### Searching crystals that contain sulfur for a wanted density

Which of 17 crystals that contain sulfur has a density of 2.79 g/cm³, within 0.20 g/cm³? I calculated the density for one candidate at a time, using PBEsol+D4 in GPAW.

The table gives the known mean atomic mass of each candidate.

| candidate | structure | mean atomic mass (u) |
|---|---|---|
| Cd2SeS | P3m1 | 84.0 |
| PtS2 | CdI2 type | 86.4 |
| PtS | P4_2/mmc | 113.6 |
| ZnS | zinc blende | 48.7 |
| MnS | rock salt | 43.5 |
| MgCdS2 | P4/mmm | 50.2 |
| HfS2 | CdI2 type | 80.9 |
| CdS | zinc blende | 72.2 |
| ZrS2 | CdI2 type | 51.8 |
| ScS | rock salt | 38.5 |
| TiS2 | CdI2 type | 37.3 |
| MoS2 | P-3m1 | 53.4 |
| SnSeS | P3m1 | 76.6 |
| WS2 | P6_3/mmc | 82.7 |
| CdS | wurtzite | 72.2 |
| MgS3 | Pmm2 | 30.1 |
| Zn2SeS | P-4m2 | 60.4 |

The choice of candidates rests on earlier results for crystals that contain sulfur: those with a higher mean atomic mass mostly have a higher density.

1. First candidate: SnSeS, giving 5.54 g/cm³.
2. Above the target. MnS has a lower mean atomic mass, 43.5 u, and gives 4.96 g/cm³.
3. Since the value is too high, the next choice is MgS3, whose mean atomic mass is lower at 30.1 u. The result is 2.83 g/cm³.

So this crystal is the one that was wanted, and no further candidates need to be checked.